**Mean nearest-neighbour distance of TiB2 (P6/mmm) as a function of share of Ti replaced by Ta**

Target: a mean nearest-neighbour distance of 2.00 Å for TiB2 (P6/mmm), within 0.01 Å. Setting varied: share of Ti replaced by Ta. Method: PET-OMAD-S in UPET. The data set covers 0, 33.3, 66.7 and 100 % and no other settings.

At 0 %, the first run gives 1.95 Å. At the end setting of the first run, the value was too low. So the search can only move one way. 33.3 % comes next, with a result of 1.96 Å. The last step helped, but not enough. Next is 66.7 %. It gives 1.97 Å. This is closer, but not close enough. We go further, to 100 %. The result is 2.00 Å. The result is within the tolerance, so no further run is needed.